To locate the biaxial strain in the (110) plane at which Fe6CoPt (P4/mmm) attains a mean nearest-neighbour distance of 2.4997 Å within 0.0006 Å, we performed MACE-MPA-0 calculations in MACE at several settings. The setup permits computations at -3, -1.5, 0, +1.5 and +3 %, and no further settings are included in the series.

Starting at 0 %, we obtain 2.5067 Å.

As the current result is too high and stretching a crystal usually moves its atoms apart, the search continues on the side this indicates, with -1.5 %. That run gives 2.5010 Å.

The change moved the value toward the target without reaching it. The next run is therefore made further on, at -3 %, and yields 2.4996 Å.

Since this falls inside the tolerance, the search ends, after three runs in total.

Interpolation between the results places the exact value of 2.4997 Å at about -2.89 %.